I wanted to find out which of 11 crystals that contain germanium had a minimum direct gap of 1.204 eV, within 0.100 eV. The candidates were calculated one at a time with WC in SIESTA 5.4.2. Before these calculations, all structures had been relaxed with r2SCAN.

For all candidates, the mean atomic mass was already available, as shown in the table.

| candidate | mean atomic mass (u) |
|---|---|
| Sc4HfSi2GeO14 (Cm) | 32 |
| GeSn4Te4Se (R3m) | 114 |
| Sc2Ge2Te4Se (Cm) | 92 |
| Ge2SnN4 (P2_1/m) | 46 |
| ZnCdSiGeO6 (R3) | 37 |
| Ge2TeS (Cm) | 76 |
| ScGe3H3S6 (R3m) | 35 |
| GeC (P6_3mc) | 42 |
| SiGe2Sn3N8 (Pm) | 46 |
| HfAl4Si2GeO14 (Cm) | 29 |
| Sr2Ge (Pnma) | 83 |

Since earlier results for crystals that contain germanium mostly paired a higher mean atomic mass with a smaller minimum direct gap, this was used to decide which candidate to try.

1. The search began with HfAl4Si2GeO14. Its minimum direct gap came out as 3.830 eV.
2. Because the result was too high, the search turned to a higher mean atomic mass. Ge2TeS, with a mean atomic mass of 76 u, gave 0.600 eV.
3. This was too low, so a crystal with a lower mean atomic mass was chosen next: Ge2SnN4, whose mean atomic mass was 46 u. It gave 1.148 eV.

Since this was close enough to 1.204 eV, this crystal was the one looked for and the search ended after three runs.